For ScSb (rock salt), we vary the strain along [001] under uniaxial stress and calculate the transverse strain with LDA in VASP 6.6.1 until it meets -0.23 %, within 0.02 %. Only the settings -2, -1, +1 and +2 % are available for runs.

We start at -1 % and obtain 0.12 %.

The current result is too high, and a crystal that is stretched in one direction usually shrinks across it. The next run therefore uses +2 % and yields -0.23 %.

With the result inside the tolerance around the target of -0.23 %, the search finishes after two runs.